Search over biaxial strain in the (0001) plane for a target mean nearest-neighbour distance of Pd6Si2Ge (P-62m)

Wanted is the biaxial strain in the (0001) plane at which the mean nearest-neighbour distance of Pd6Si2Ge (P-62m) comes to 2.521 Å, give or take 0.002 Å. The answer comes from calculations with MACE-MPA-0 in MACE 0.3.16. The available settings are limited to 0, +1, +2 and +3 %.

The search begins at 0 %, which gives 2.486 Å. So far the value is too low. It is known that stretching a crystal usually moves its atoms apart. This points to +1 % as the next setting. The result is 2.499 Å. A straight line through the last two runs reaches the target near +2.7 %. The nearest available setting is +3 %, which gives 2.522 Å. This lies within the tolerance. The search ends after three runs.